# Finding the biaxial strain in the (0001) plane that gives MoN (P6_3/mmc) a chosen volume per atom

For MoN (P6_3/mmc) I look for the biaxial strain in the (0001) plane at which the volume per atom comes to 10.36 Å³, within 0.03 Å³, using revPBE calculations in SIESTA 5.4.2. My calculations are limited to the following settings: -2, -1, 0, +1 and +2 %.

My first calculation is at +2 %. It gives 10.50 Å³. The value so far is too high. Since stretching a crystal usually gives it more volume, I move to +1 %, which gives 10.35 Å³. That meets the target 10.36 Å³ within the tolerance, and I stop.